For GaP (zinc blende), the transverse strain depends on the strain along [110] under uniaxial stress. We look for the setting that gives 0.245 %, within 0.050 %, using PBEsol in ABINIT 10.8.3. Only a fixed set of settings can be run: -2, -1, +1 and +2 %.

The search begins at -2 %, and this run gives 0.458 %. Here the result is too high. Since a crystal that is stretched in one direction usually shrinks across it, we can tell where to look rather than guess. The next run uses -1 %, and it yields 0.229 %. We are now within the tolerance, and the search is complete.